Question: which of 10 sheets that contain zirconium reaches an ionisation energy of 5.86 eV, within 0.03 eV? I compute candidates one by one using r2SCAN+rVV10 in VASP 6.6.1. The geometries come from an earlier relaxation with PBEsol.

Known band gaps from earlier calculations, one per candidate:

\begin{tabular}{lr}
\hline
candidate & band gap (eV) \\
\hline
ZrHfS6 & 1.41 \\
ZrHf2S6 & 1.47 \\
ZrSe2 & 0.68 \\
ZrPtS4 & 1.42 \\
ZrHf2Ti2S10 & 0.87 \\
ZrTi2S6 & 0.50 \\
ZrS3 & 1.43 \\
ZrSnS4 & 1.66 \\
ZrSn2S6 & 1.32 \\
ZrHfS4 & 1.43 \\
\hline
\end{tabular}

I rely on a trend from earlier results for sheets that contain zirconium: those whose band gap is larger mostly have an ionisation energy that is higher.

1. The search begins with ZrSn2S6, with an ionisation energy of 6.92 eV.
2. That is too high, so I turn to a crystal with a smaller band gap: ZrSe2, at 0.68 eV. It gives 5.86 eV.

That puts it within the tolerance of the target, so this is the crystal sought, found after two runs.